## Co4SnP (P-6m2): matching a target mean nearest-neighbour distance through the pressure

Our goal was a mean nearest-neighbour distance of 2.3142 Å, within 0.0030 Å, for Co4SnP (P-6m2). The question was which pressure gave this, and we found out by calculation with PBE in VASP. We could only run calculations at 0, 4, 8 and 16 GPa, so we limited the search to these settings.

At 4 GPa, the first calculation gave 2.3579 Å. At this point the value was too high. We knew that pressure usually brings the atoms closer together, so we chose 16 GPa as the next setting, on the side that this pointed to. It gave 2.3150 Å. This was within the tolerance, so the search stopped here.